Target for ZnSn7O8 (Pmm2): a band gap of 0.79 eV, within 0.01 eV. I change the biaxial strain in the (001) plane and calculate each setting with r2SCAN in GPAW 26.7.0. I used structures relaxed beforehand with r2SCAN+D3(BJ). For this, I am restricted to runs at -1.5, -1, -0.5 and 0 %.

Run 1 at −1 %: 0.75 eV. The value is below the target. To find out which way to move, I ran −0.5 %, which gives 0.79 eV. This is within tolerance, so the search ends after two runs.